**Selecting from crystals that contain arsenic by Young's modulus**

The Young's modulus is to be 56.83 GPa, within 2.00 GPa, for one of 9 crystals that contain arsenic. Candidates are calculated singly with MACE-MPA-0, using MACE. The following table lists the mean nearest-neighbour distance for each candidate, taken from earlier calculations.

| candidate | structure | mean nearest-neighbour distance (Å) |
|---|---|---|
| InNi2As | Pmn2_1 | 2.4497 |
| Al5InAs3P3 | Cm | 2.4222 |
| ZnIrAs2 | R3m | 2.3983 |
| Al3InSb2As2 | Amm2 | 2.5741 |
| Al4SbAs2P | Pm | 2.4526 |
| Ga2In5As7 | R3m | 2.6007 |
| Fe3Co3AsP2 | Pm | 2.2586 |
| GaB6As | C2 | 1.8195 |
| AlGa2SbAs2 | Pm | 2.5106 |

We are guided by earlier results for crystals that contain arsenic: where the mean nearest-neighbour distance is larger, the Young's modulus is mostly lower.

Starting with GaB6As, the calculated Young's modulus is 90.17 GPa.

Too high. We therefore take Fe3Co3AsP2, whose mean nearest-neighbour distance is larger (2.2586 Å), and obtain 218.37 GPa.

For Fe3Co3AsP2 the value moved the wrong way, so the mean nearest-neighbour distance is clearly not the only factor. The search carries on. Since the value exceeds the target, we choose a larger mean nearest-neighbour distance: Ga2In5As7 (2.6007 Å), which gives 57.77 GPa.

That matches the target within the tolerance, and the search is complete after three runs.